Which of 9 crystals of space group P1 has a Young's modulus of 110.0 GPa, within 7.0 GPa? The Young's modulus was calculated with PET-OMAD-S in UPET, one candidate at a time. Previous calculations already provide the mean nearest-neighbour distance for all candidates. They are collected in the table.

```
candidate     mean nearest-neighbour distance (Å)
Nb8As5P3                                     2.55
ZrHf2Si3N8                                   1.80
Si5GeSn2                                     2.41
Sc3Al2InN6                                   2.10
YSc2Al2InN6                                  1.98
AlGa2In3AsP5                                 2.42
LiZnPTe3Se                                   2.42
Te5Se                                        2.85
In2CdSnAs3P                                  2.58
```

Earlier results for crystals of space group P1 show that those with a larger mean nearest-neighbour distance mostly have a lower Young's modulus. This guides the choice of the next candidate.

The first candidate is LiZnPTe3Se, whose Young's modulus comes out at 24.4 GPa. That is too low, so a crystal with a smaller mean nearest-neighbour distance comes next: Sc3Al2InN6, with a mean nearest-neighbour distance of 2.10 Å. It gives 290.7 GPa. A straight-line estimate through the last two results lands at a mean nearest-neighbour distance of about 2.32 Å. Since Si5GeSn2, at 2.41 Å, is closest among the rest, it was run next and gave 90.1 GPa. No match found. The guiding rule and the data gathered point to a mean nearest-neighbour distance from 2.10 Å to 2.41 Å, and none of the remaining candidates has one in that interval. Closest so far: Si5GeSn2, with 90.1 GPa.